Using PBEsol in GPAW, we calculate the Fermi velocity of 9 crystals of space group P2/m one at a time until we find one at 7.47 ×10⁵ m/s, within 0.20 ×10⁵ m/s. Before these calculations, the structures had already been relaxed with PBE. Below is the mean atomic mass of each candidate, which is available before any of the new calculations.

| candidate | mean atomic mass (u) |
|---|---|
| NbW3 | 161.1 |
| TiTaRe2 | 150.3 |
| Fe2CoCu | 58.5 |
| TiW3 | 149.8 |
| AlW3 | 144.6 |
| TaW3 | 183.1 |
| W3Mo | 161.9 |
| CoNiCu2 | 61.2 |
| MnFeCo2 | 57.2 |

For crystals of space group P2/m, previous results suggest that the mean atomic mass and the Fermi velocity tend to rise together: a higher mean atomic mass mostly means a higher Fermi velocity. The search makes use of this. The first candidate is TiTaRe2, and its Fermi velocity comes out as 5.20 ×10⁵ m/s. The target lies higher, so we went to a crystal with a higher mean atomic mass: TaW3, at 183.1 u, which gives 7.52 ×10⁵ m/s. This crystal is the one we were looking for, so the search stops here.